The question is at which strain along [001] under uniaxial stress the volume per atom of Ge3SnO8 (P2) reaches 9.982 Å³, within 0.008 Å³. This can be answered with calculations using PBEsol in VASP. Only the following settings can be run: -2, -1, 0, +1 and +2 %.

The first run, at 0 %, gives 9.899 Å³. Here it helps to recall that stretching a crystal usually gives it more volume. The value is currently too low, so the next run uses +2 % and gives 9.977 Å³. That falls within the tolerance around the target, which ends the search.